The question is at which pressure the lattice parameter a of Al6CuRu2 (C2/m) reaches 8.89 Å, within 0.01 Å. I answered it with PBEsol calculations in SIESTA. Runs are restricted to the following settings: 0, 2.5, 5 and 10 GPa.

I started at 0 GPa, which gives 8.93 Å. So far the value is too high. The next setting follows from the fact that pressure usually shortens the lattice parameters, which points to 5 GPa. Its result is 8.86 Å.

A straight line through the last two runs reaches the target at about 2.9 GPa. The nearest available setting is 2.5 GPa, which gives 8.89 Å. That meets the target within the tolerance, and the search ends there.

The runs from the description above, listed in the order they were done:

| pressure (GPa) | a (Å) |
|---|---|
| 0 | 8.93 |
| 5 | 8.86 |
| 2.5 | 8.89 |